Hunting for a particular band gap among crystals of space group P222_1

The task is to find, among 13 crystals of space group P222_1, one with a band gap of 3.591 eV, give or take 0.080 eV. Candidates are calculated one by one with PBEsol in Quantum ESPRESSO.

For each candidate, the formation energy has already been calculated. Those values are as follows.

```
candidate	formation energy (eV/atom)
AlGaSbN	-0.13
GaC2N	0.63
Mg4HfTiS8	-1.43
MgZnCd2Se4	-0.74
TiSnSe4	-0.53
AlGaSbP	-0.24
Mg4HfTiSe8	-1.17
Mg4HfTiO8	-3.02
AlC2N	0.37
BC2N	-0.25
PC2N	0.81
InTlCu2Se4	-0.30
MgZnCd2Te4	-0.48
```

Looking at earlier results for crystals of space group P222_1, a higher formation energy generally comes with a smaller band gap. This trend, limited to crystals of space group P222_1, shapes the search.

For AlC2N, the first crystal calculated, the band gap is 0.474 eV.

Since the value is below the target, a crystal with a lower formation energy comes next. Mg4HfTiO8, whose formation energy is −3.02 eV/atom, yields 3.644 eV.

This crystal is the one the search set out to find.